Target: density of W4MoAs4C (P3m1) equal to 13.16 g/cm³ (tolerance 0.02 g/cm³). Varied: biaxial strain in the (11-20) plane. Method: PBEsol, VASP. Calculations are available only at -2.25, -1.5, -0.75 and 0 %.

At 0 %, the first calculation yields 12.95 g/cm³. Value so far: too low. Physically, stretching a crystal usually lowers its density. The search therefore moves to −0.75 %, with the result 13.06 g/cm³. The last two runs, joined by a straight line, give an estimate of −1.43 %. At −1.5 %, the nearest setting available, the result is 13.16 g/cm³. That lies within the tolerance, so no further runs are made.

All runs, in chronological order:

| strain (%) | density (g/cm³) |
|---|---|
| 0 | 12.95 |
| −0.75 | 13.06 |
| −1.5 | 13.16 |